### Identifying a crystal with a specified density among crystals of three elements

The density of 13 crystals of three elements is calculated one candidate after another with PBEsol in VASP, until one is within 0.100 g/cm³ of 3.571 g/cm³. Known values of mean atomic mass for each candidate are given in the table.

| candidate | structure | mean atomic mass (u) |
|---|---|---|
| MgIn2N2 | R-3m | 56 |
| ZrPbI6 | C2 | 132 |
| KFeF3 | cubic perovskite | 30 |
| LiPbO3 | R3c | 52 |
| CaFe2P2 | I4/mmm | 43 |
| Al7GaN8 | P3m1 | 23 |
| BeGeSb2 | P-4m2 | 81 |
| Li3H3N2 | R-3m | 6 |
| In2SbAs | P1 | 107 |
| MgPbO2 | P4/mmm | 66 |
| Cs2TlF3 | P-3m1 | 88 |
| CdSiN2 | P-4m2 | 42 |
| LaTlSe2 | P4/nmm | 125 |

For crystals of three elements, earlier results indicate that the density is mostly higher when the mean atomic mass is higher. This rule guided the next choice.

1. The first candidate is ZrPbI6, with a density of 5.135 g/cm³.
2. The result is too high, so a crystal with a lower mean atomic mass is chosen next: Cs2TlF3, with 88 u. It gives 5.965 g/cm³.
3. For Cs2TlF3, the result moved away from the target despite the rule of thumb. This indicates that mean atomic mass alone is not decisive. Since the value is too high, the next candidate should have a lower mean atomic mass. KFeF3 (30 u) is chosen and gives 3.705 g/cm³.
4. A straight line through the last two results puts the target at a mean atomic mass of about 27 u. Of the candidates left, Al7GaN8 comes nearest, with 23 u, and it gives 3.639 g/cm³.

Since the result agrees with 3.571 g/cm³, this crystal is the one that was looked for.